# Tuning the volume per atom of ZrO2 (fluorite) by pressure

We seek the pressure for which the volume per atom of ZrO2 (fluorite) equals 11.04 Å³ within 0.01 Å³. The calculations are done with PBE using SIESTA. Calculations could be carried out at 0, 2, 4 and 6 GPa and at no other settings.

The first run, at 2 GPa, gives 11.13 Å³. The value obtained so far is too high. Since pressure lowers the volume per atom, the search moves to 6 GPa. This run gives 10.96 Å³.

By a linear estimate, the target lies at roughly 4.1 GPa. The run is made at 4 GPa, the nearest available setting. It returns 11.04 Å³. This value meets the target of 11.04 Å³ within the tolerance. The search is complete.

The following table repeats each run from the text above in sequence.

```
pressure (GPa)  volume per atom (Å³)
2                              11.13
6                              10.96
4                              11.04
```